Finding the biaxial strain in the (001) plane that gives ZrAlCN (P4/mmm) a set mean nearest-neighbour distance

The mean nearest-neighbour distance of ZrAlCN (P4/mmm) depends on the biaxial strain in the (001) plane. We look for the setting that gives 2.19 Å, within 0.01 Å. Each run uses PBE in the unnamed code. Our data set gives results at -1.5, -0.75, 0, +0.75 and +1.5 % only.

At 0 % the calculation gives 2.22 Å. Our current result is too high. Because stretching a crystal usually moves its atoms apart, we choose -0.75 % next. That run gives 2.21 Å. A straight line through the last two runs reaches the target at about -2.25 %. The nearest available setting is -1.5 %. It gives 2.19 Å. The result is within the tolerance, so no further run is needed.